For WS2 (P6_3/mmc), the biaxial strain in the (0001) plane is to be found at which the minimum direct gap comes to 1.56 eV, with a tolerance of 0.04 eV. The runs are done with GLLB-SC in GPAW. The crystal structures had been relaxed with PBE+D3(BJ) before these calculations. Runs may be carried out at 0, +1.5, +3 and +4.5 %, and at no other settings.

At 0 %, a value of 2.18 eV is found in the first run. Too high a value was returned by the first run, made at an extreme setting. This left settings on a single side, of which +3 % was taken next. It gave 1.68 eV.

The last step went the right way but not far enough, so +4.5 % is tried next. It gives 1.46 eV. Since no setting lies between +3 % and +4.5 %, and neither of their results is within the tolerance of the target, the search stops here. The target of 1.56 eV is bracketed by the two results. The closest result is 1.46 eV, at +4.5 %, and a straight-line estimate gives about +3.8 % for 1.56 eV.